The question here is at which share of Nb replaced by Bi the distance to the site's neighbours of NbN (WC type) reaches 2.4243 Å, within 0.0006 Å. I answered it with PBEsol calculations in Quantum ESPRESSO. Keep in mind that we can run it at 0, 5.56, 12.5 and 25 %, and at no other setting.

I started at 25 %, which gave 2.4258 Å. The first run was at one end of the available settings, and its result came out too high. That leaves only the settings on one side, so the next run used 12.5 %, which gives 2.4242 Å. This result is close enough to 2.4243 Å, so no further runs are needed. The search took two runs in total.